NiPtAsI (P3m1): finding the pressure that gives the wanted mean nearest-neighbour distance

Which pressure brings the mean nearest-neighbour distance of NiPtAsI (P3m1) to 2.5617 Å, give or take 0.0020 Å? The calculations below, done with PBE in CP2K, settle it. Runs were only possible at 0, 2, 4 and 6 GPa, so the answer is limited to those points.

First try: 0 GPa, which gives 2.5917 Å. The value so far is too high. Since pressure usually brings the atoms closer together, the next setting to try is 4 GPa, which gave 2.5629 Å. With that, the target is met within tolerance and no further runs are needed.